# Finding the biaxial strain in the (111) plane that gives K2NaAlF6 (Fm-3m) the wanted maximum zone-centre phonon frequency without LO shift

We're searching for the biaxial strain in the (111) plane that gives K2NaAlF6 (Fm-3m) a maximum zone-centre phonon frequency without LO shift of 599.09 cm⁻¹, plus or minus 1.00 cm⁻¹, by running r2SCAN in the unnamed code at several settings. We can only run the calculation at a fixed set of settings, namely -2, -1, 0, +1 and +2 %.

Starting at +1 %, the result is 584.73 cm⁻¹. We're below the target, and from one run we can't see which way to go. The next run, at +2 %, gives 579.09 cm⁻¹. A linear estimate from the last two points puts the target near -1.5 %. So we go to -2 %, the closest available setting, and get 607.99 cm⁻¹. Using a straight line through the two latest runs, we'd expect the target at about -0.8 %. We run the nearest setting, -1 %, and get 599.00 cm⁻¹. That is within the tolerance, so the search ends here, after four runs.